We search 9 crystals of three elements for a band gap of 2.77 eV, within 0.20 eV, calculating one candidate after another with mBJ as implemented in VASP. All calculations start from structures that had already been relaxed with PBEsol. Below we list the mean atomic mass, which is already available for all candidates.

```
candidate                  mean atomic mass (u)
BaTiO3 (cubic perovskite)                 46.64
GeSn5N8 (Pm)                              55.59
ZnPbS2 (P3m1)                             84.17
CaTiO3 (R3m)                              27.19
Na4GeO4 (P-1)                             25.40
NaRhO2 (R-3m)                             39.47
YAlN2 (Pmmn)                              35.98
SiGe5N8 (Pm)                              35.95
ZnCdF4 (Cmmm)                             42.30
```

Looking at earlier results for crystals of three elements, a higher mean atomic mass usually comes with a smaller band gap. The search makes use of this.

Our first calculation, for CaTiO3, yields 3.29 eV. That is too high, so we turn to a crystal with a higher mean atomic mass: SiGe5N8, whose mean atomic mass is 35.95 u. It gives 3.77 eV. The outcome for SiGe5N8 runs against the rule of thumb, so the mean atomic mass cannot be all that matters. We proceed with the remaining candidates. With the result above the target, we try BaTiO3, whose mean atomic mass of 46.64 u is higher. Its result is 2.71 eV. That meets the target: BaTiO3 gives 2.71 eV, after three runs in total.